### How to find the biaxial strain in the (001) plane that gives Zr4As4C (I4/mmm) a wanted volume per atom

Here we search for the biaxial strain in the (001) plane that gives Zr4As4C (I4/mmm) a volume per atom of 25.56 Å³, with a tolerance of 0.05 Å³, by running PET-OMat-S calculations in UPET. Runs are available at -3.6, -2.4, -1.2 and 0 % and at no other settings.

We start at 0 % and get 26.53 Å³. A value that is too high can be corrected with some basic physics: stretching a crystal usually gives it more volume. So we move to −2.4 %. This gives 25.91 Å³. From a linear estimate through the last two runs we get about −3.8 %, so we run at the nearest available setting, −3.6 %. It gives 25.57 Å³. We are now close enough to the target of 25.56 Å³, and the search is complete after three runs.